Screening of crystals that contain aluminium by bulk modulus

Target for this search: a bulk modulus of 176 GPa, within 4 GPa, among 9 crystals that contain aluminium. The candidates are calculated one by one with revPBE in the unnamed code. The mean nearest-neighbour distance of each candidate is known from earlier calculations and is listed below.

| candidate | structure | mean nearest-neighbour distance (Å) |
|---|---|---|
| AlBiO3 | cubic perovskite | 2.0659 |
| AlRuO3 | cubic perovskite | 2.0205 |
| ScAlO3 | cubic perovskite | 1.9854 |
| AlAs | wurtzite | 2.4916 |
| AlP | wurtzite | 2.3940 |
| TaAlPb2O6 | Fm-3m | 2.1399 |
| Li3AlGa2O6 | C2/m | 2.0176 |
| Li3Al2GaO6 | C2/m | 1.9974 |
| AlSbO3 | cubic perovskite | 2.0467 |

Previous results for crystals that contain aluminium point to an opposing tendency, namely that a larger mean nearest-neighbour distance mostly accompanies a lower bulk modulus. This informs the choice.

The first calculation, for AlAs, yielded 64 GPa. Too low. Following the rule of thumb, AlSbO3 was chosen next for its smaller mean nearest-neighbour distance of 2.0467 Å, and it gave 179 GPa. The result matches the target of 176 GPa, so this is the crystal that was looked for. The search took two runs.